The question was at which biaxial strain in the (001) plane the in-plane stress of ZrZn4Sb2As2 (P4/mmm) would reach 1.4 GPa, within 0.3 GPa, and we answered it with PET-OMAD-S calculations in UPET 0.3.1. Only the settings -3, -1.5, +1.5 and +3 % are admissible for the calculations.

We opened with a run at −1.5 %. It returned −1.5 GPa. At this point the value was too low. We knew that more stretching needs more tensile stress, so we moved to +1.5 %, which gave 1.4 GPa. That landed within the tolerance, which ended the search.